# Screening films that contain tungsten for surface energy

To find which of 13 films that contain tungsten has a surface energy of 0.8 J/m² within 0.1 J/m², candidates are calculated singly with r2SCAN in the unnamed plane-wave code. For each candidate, the mean nearest-neighbour distance is known from earlier calculations:

```
candidate     crystal structure    film  mean nearest-neighbour distance (Å)
WPbO4(001)               I4_1/a  11.9 Å                               1.9079
TiWC2(11-20)              P-6m2   5.4 Å                               2.0231
Pt3W(100)                I4/mmm   7.8 Å                               2.6293
TiW(010)                   Cmmm   6.8 Å                               2.6865
W4Mo3(101)               I4/mmm   9.3 Å                               2.6224
W2MoSi6(100)               C2/m   3.9 Å                               2.4261
TaWSi4(010)                Cmmm  15.9 Å                               2.5708
W4Mo(0001)                 R-3m  18.2 Å                               2.6548
ScWO4(010)                 Cmmm  10.4 Å                               1.9653
W2SiC(11-20)              P-6m2   7.4 Å                               2.1999
AlWO4(110)                 C2/m   4.8 Å                               1.8299
NbWCN(11-20)               P3m1   4.4 Å                               2.0765
TiWO4(100)                I-4m2   3.9 Å                               1.8425
```

Earlier data on films that contain tungsten show that the surface energy is mostly higher where the mean nearest-neighbour distance is larger. This holds for films that contain tungsten and directs the search. A first calculation for Pt3W(100) yields 2.4 J/m². The result exceeds the target. W2SiC(11-20), whose mean nearest-neighbour distance is smaller at 2.1999 Å, follows and gives 2.7 J/m². Against expectation, W2SiC(11-20) gives a value further from the target. The mean nearest-neighbour distance is not the whole story, and further candidates follow. With the value too high, the next candidate is TiWO4(100), with a smaller mean nearest-neighbour distance (1.8425 Å). It yields 0.9 J/m². The crystal matches the target of 0.8 J/m². The search ends after three runs.